## Finding a crystal of a chosen volume per atom among crystals of three elements

Which of 12 crystals of three elements has a volume per atom of 17.82 Å³, within 0.80 Å³? Candidates are calculated one after another with PBE, run in VASP.

Listed below is the mean atomic mass of each candidate, known beforehand.

| candidate | structure | mean atomic mass (u) |
|---|---|---|
| GeSn2Te3 | P-3m1 | 115.5 |
| Si2GeO6 | C2 | 25.0 |
| Tm3Fe7C2 | P6_3/mmc | 76.8 |
| Li6MgCl8 | Fm-3m | 23.3 |
| Nb2RuN3 | I4/mmm | 54.8 |
| Cr3Fe3C | Fd-3m | 47.9 |
| NiCu2Pt | Pmm2 | 95.2 |
| CeCu2Ge2 | I4/mmm | 82.5 |
| GaInSe2 | I222 | 85.6 |
| Ti2NiSi6 | Immm | 35.9 |
| SmCoSn2 | Cmcm | 111.7 |
| CsTlBr3 | cubic perovskite | 115.4 |

The choice was guided by earlier results for crystals of three elements: where the mean atomic mass is higher, the volume per atom is mostly larger as well.

1. The search starts with Si2GeO6, for which a volume per atom of 13.65 Å³ is obtained.
2. The result is too low, so a crystal with a higher mean atomic mass is taken next: Ti2NiSi6, with 35.9 u. It gives 15.43 Å³.
3. From a straight line through the two latest results, a mean atomic mass of about 50.5 u is expected to meet the target. Cr3Fe3C, with 47.9 u, is nearest among the remaining ones. Result: 10.35 Å³.
4. For Cr3Fe3C, the result went the wrong way, contrary to expectation from the mean atomic mass. Other factors evidently play a part. The search is continued. To bring the result up, CeCu2Ge2 is calculated next, with a higher mean atomic mass of 82.5 u. It gives 17.72 Å³.

This crystal is the one sought, and the search ends.